Pressure required for a target static permittivity of BaO (rock salt)

Target: a static permittivity of 53.2 for BaO (rock salt), within 3.0, set by pressure. Runs use PBEsol in the unnamed code. Calculations are available only at 0, 2, 4 and 8 GPa.

The first run, at 2 GPa, gives 80.6.

Too high, with no direction known from one run. A second run at 4 GPa gives 66.5.

The change went the right way but not far enough. At 8 GPa, further on, the result is 53.2.

The result is within the tolerance, so the search stops here, after three runs.